## Which biaxial strain in the (010) plane gives the wanted density for MgCdF4 (Cmmm)

This search looks for the biaxial strain in the (010) plane that gives MgCdF4 (Cmmm) a density of 4.33 g/cm³. The tolerance is 0.02 g/cm³. Each run uses PBEsol in Quantum ESPRESSO. Settings are fixed in advance. They are -3, -1.5, 0, +1.5 and +3 %, and runs are possible at these only.

The first run is at +1.5 %. It gives 4.38 g/cm³. The value so far is too high. It is known that stretching a crystal usually lowers its density. The next setting is therefore +3 %. It gives 4.27 g/cm³. No setting meets the target. Its value, 4.33 g/cm³, falls between the results for +1.5 % and +3 %. These two settings are neighbours. Both miss by more than the tolerance. +1.5 % comes closest, with 4.38 g/cm³. Linear interpolation puts the target at about +2.2 %.